Calculations with r2SCAN in the unnamed plane-wave code are used to find the biaxial strain in the (100) plane at which LuGe2 (Cmmm) has a density of 8.616 g/cm³, within 0.020 g/cm³. No settings other than -2, -1, 0, +1 and +2 % can be used for runs.

The initial calculation is performed at 0 % and yields 8.841 g/cm³.

Because stretching a crystal usually lowers its density, and the value so far is too high, the search was moved to +2 %. A value of 8.606 g/cm³ was found.

The target of 8.616 g/cm³ is thereby met within the tolerance. No further runs are needed.